Setting the maximum zone-centre phonon frequency without LO shift of MgZnCdO3 (P3m1) through the biaxial strain in the (0001) plane

The task was to find, by calculation with PBEsol in the unnamed plane-wave code, the biaxial strain in the (0001) plane at which MgZnCdO3 (P3m1) has a maximum zone-centre phonon frequency without LO shift of 602.73 cm⁻¹ within 0.80 cm⁻¹. Keep in mind that we can run it at -0.5, 0, +0.5 and +1 %, and at no other setting.

At −0.5 %, the first calculation gave 613.67 cm⁻¹.

Next comes +0.5 %, with a result of 602.91 cm⁻¹. The reason for this choice is that the first run, at an end of the available settings, gave a value that was too high, which leaves only one side open. That meets the target within the tolerance, so there was no need to go further. In all, the search used two runs.